## Adjusting share of As replaced by P to bring AlAs (rock salt) to a target mean nearest-neighbour distance

I search for the share of As replaced by P that gives AlAs (rock salt) a mean nearest-neighbour distance of 2.572 Å (tolerance 0.005 Å), calculating with rSCAN in VASP 6.6.1. My calculations are restricted to 0, 25, 50, 75 and 100 %, so the answer has to come from those runs.

At 0 % the first run gives 2.627 Å. With the first run at an end of the range and its value too high, only settings on one side remain. I tried 25 % and got 2.600 Å. Taking the last two points as a straight line puts the target at roughly 51 %, so I go to 50 %, the nearest setting. It gives 2.571 Å. The result matches the target of 2.572 Å closely enough, so I end the search.